I want the share of S replaced by Te that brings the mean nearest-neighbour distance of PtS (P4_2/mmc) to 2.611 Å, within 0.020 Å, and I find it through PBEsol calculations in Quantum ESPRESSO. In this workflow I am limited to the settings 0, 25, 75 and 100 %.

I start at 75 %, which gives 2.465 Å. The value is below the target. With a single run I cannot tell which direction raises it, so I try 100 % next and get 2.604 Å. That is within the tolerance, so the search stops here.